The question is which of 11 point defects in crystals that contain molybdenum has a change in volume per atom of 0.5 %, within 0.1 %. The change in volume per atom is calculated for one candidate at a time with PBE+D3(BJ) in VASP 6.6.1.

Earlier calculations provide the distance to the site's neighbours for all candidates, listed here.

| candidate | crystal structure | defect | mean distance to neighbours (Å) |
|---|---|---|---|
| TiMoTe2S2 | P-6m2 | 25% Nb | 2.76 |
| WMoSeS3 | P3m1 | 16.7% P | 2.43 |
| WMo2Se6 | Cm | As-doped, cell of 27 atoms | 2.55 |
| NbW2MoSe8 | P-6m2 | Br-doped, cell of 36 atoms | 2.63 |
| TaWMo2Se8 | P3m1 | Bi-doped, cell of 36 atoms | 3.02 |
| WMoSe3S | Pmn2_1 | 8.33% P | 2.42 |
| NbMo3Se4S4 | P3m1 | I-doped, cell of 36 atoms | 2.75 |
| Mo2TeS3 | P-6m2 | Sb-doped, cell of 36 atoms | 2.78 |
| WMo3Se5S3 | P3m1 | As-doped, cell of 36 atoms | 2.53 |
| ReMoSn2S8 | Pmm2 | Sb-doped, cell of 24 atoms | 2.65 |
| TiMoTe2Se2 | P-6m2 | Sb-doped, −0.8% biaxial strain in the (0001) plane, cell of 24 atoms | 2.74 |

The choice is guided by earlier results for point defects in crystals that contain molybdenum. In these, crystals with a larger distance to the site's neighbours mostly also have a larger change in volume per atom.

1. First candidate: Sb-doped ReMoSn2S8, with a change in volume per atom of -0.3 %.
2. Since the value is too low, a larger distance to the site's neighbours is needed. TiMoTe2S2 with 25% Nb has 2.76 Å and gives 0.7 %.
3. A straight line through the last two results puts the target at a distance to the site's neighbours of about 2.74 Å. Of those left, Sb-doped TiMoTe2Se2 comes nearest (2.74 Å). It gives -0.1 %.
4. Below target. The next choice is I-doped NbMo3Se4S4, with a larger distance to the site's neighbours of 2.75 Å, giving 0.4 %.

The search is complete after four runs, since this crystal is the one that was looked for.